**Search over thickness of a film with (110) faces for the density of states near the Fermi level of WSi2 (I4/mmm)**

Goal: find the thickness of a film with (110) faces at which the density of states near the Fermi level of WSi2 (I4/mmm) reaches 0.705 states/eV per atom, within 0.007 states/eV per atom. Calculations with LDA in GPAW. We can compute at 4.5, 6.8, 9 and 11.3 Å, and at no setting in between.

Run 1: 6.8 Å, result 0.690 states/eV per atom.

The value falls short of the target. A probe at 4.5 Å returns 0.707 states/eV per atom.

That meets the target of 0.705 states/eV per atom within tolerance. Search closed after two runs.